Using optB88-vdW in VASP 6.6.1, we go through 15 crystals of the Cu3Au type one at a time, looking for a Fermi velocity of 2.681 ×10⁵ m/s within 0.200 ×10⁵ m/s.

Earlier calculations give us the mean nearest-neighbour distance of every candidate, listed below.

```
candidate  mean nearest-neighbour distance (Å)
ZrAl3                                   2.9028
Al3Cu                                   2.7811
AlPt3                                   2.7766
FeCu3                                   2.5745
Ta3Rh                                   2.8995
Zr3Cu                                   3.0412
Ti3Cu                                   2.7967
TiCu3                                   2.6710
Fe3As                                   2.6064
Ni3Ge                                   2.5281
Co3W                                    2.5377
In3Rh                                   3.0809
FeNi3                                   2.4985
YSn3                                    3.3398
TiNi3                                   2.5457
```

For crystals of the Cu3Au type, earlier results suggest a simple rule: a larger mean nearest-neighbour distance mostly means a higher Fermi velocity. We follow it here.

1. We begin with YSn3, which gives 6.755 ×10⁵ m/s.
2. The value is too high. Going to a smaller mean nearest-neighbour distance, the next candidate is Zr3Cu at 3.0412 Å, giving 2.940 ×10⁵ m/s.
3. Since the result is above the target, we pick ZrAl3, with a smaller mean nearest-neighbour distance of 2.9028 Å. Result: 6.955 ×10⁵ m/s.
4. Contrary to the tendency, the result for ZrAl3 moves away from the target. Other factors besides the mean nearest-neighbour distance matter, and we go on. Since the result is above the target, we pick TiNi3, with a smaller mean nearest-neighbour distance of 2.5457 Å. Result: 1.687 ×10⁵ m/s.
5. Going by a straight line through the last two points, a mean nearest-neighbour distance of about 2.6131 Å should hit the target. The nearest candidate left is Fe3As (2.6064 Å), giving 2.871 ×10⁵ m/s.

Fe3As meets the target with 2.871 ×10⁵ m/s, after five runs in total.